The aim is a mean nearest-neighbour distance of 1.9714 Å for GaInN2 (R3m), within 0.0010 Å, and the thickness of a film with (11-20) faces needed for it is determined by calculation (PET-OMat-S+D3(BJ), UPET). Calculations can be carried out only at the following settings: 5.1, 6.8, 8.5 and 10.2 Å.

A first run was made at 6.8 Å, giving 1.9551 Å.

A second run at 8.5 Å was needed, because the value was too low and one run alone gives no direction. It yielded 1.9690 Å.

Since the last step moved in the right direction but fell short, a run further on, at 10.2 Å, was made and gave 1.9718 Å.

The result lies within the tolerance of the target, and no further runs are made. In total, three runs were required.

The runs reported so far are collected in the following table, in the order in which they were made.

| thickness (Å) | mean nearest-neighbour distance (Å) |
|---|---|
| 6.8 | 1.9551 |
| 8.5 | 1.9690 |
| 10.2 | 1.9718 |